Search over pressure for a chosen lattice parameter b of SiGeO4 (C2/m)

For SiGeO4 (C2/m), the pressure giving a lattice parameter b of 5.580 Å, to within 0.001 Å, was sought through a series of calculations with MACE-MPA-0 in MACE 0.3.16. The available settings were limited to 0, 1.5, 3 and 6 GPa, and no runs were made at other values.

The search began at 0 GPa, where the calculation gave 5.604 Å. The result up to this point was too high. Because pressure usually shortens the lattice parameters, the setting was changed to 1.5 GPa. This gave 5.598 Å. A linear estimate from the last two runs gave about 6.0 GPa, and the calculation was therefore made at 6 GPa, the nearest setting, yielding 5.580 Å. With this value inside the tolerance, the search was complete after three runs.